**Adjustment of pressure to obtain a prescribed mean nearest-neighbour distance for In5Bi3 (I4/mcm)**

The pressure at which the mean nearest-neighbour distance of In5Bi3 (I4/mcm) equals 3.2354 Å within 0.0040 Å is sought. Calculations are carried out with PET-OMat-S in UPET 0.3.1. Calculations can be performed only at 0, 1, 2 and 4 GPa.

At 0 GPa, a value of 3.2603 Å is obtained in the first run. The next setting is 1 GPa, since the value so far is too high and pressure usually brings the atoms closer together. The run with 1 GPa returns 3.2340 Å. With this result inside the tolerance, the search is complete after two runs. If the results are interpolated, a value of exactly 3.2354 Å corresponds to a setting of about 0.95 GPa.